Using Quantum ESPRESSO with rev-vdW-DF2, we calculate the minimum direct gap of one candidate at a time until one of the 13 crystals of space group P-3m1 comes within 0.10 eV of 0.77 eV.

The table below lists the volume per atom of each candidate, taken from earlier calculations.

```
candidate,volume per atom (Å³)
WMoSe4,20.6
Y2Ge2O5,14.8
CdGe2Cl6,25.5
In2SeS,28.4
HfPtS4,20.6
HC,6.4
Ca2Bi2Se5,27.8
Mg2H2O3,8.6
NiO2,9.9
Al2SeS,23.5
WMoS4,18.0
Mg3H4O5,8.4
Ga2SeS,23.4
```

The search is guided by a trend seen in earlier results for crystals of space group P-3m1, where a larger volume per atom mostly goes with a smaller minimum direct gap.

The first candidate is CdGe2Cl6, and its minimum direct gap comes out as 2.74 eV. Since we are above the target, we move to a larger volume per atom. The candidate is In2SeS (28.4 Å³), and it gives 0.42 eV. Drawing a straight line through the two latest results, we expect the target at a volume per atom of about 28.0 Å³. We take Ca2Bi2Se5, at 27.8 Å³, and obtain 0.79 eV. That is within the tolerance, so this crystal is the one we wanted.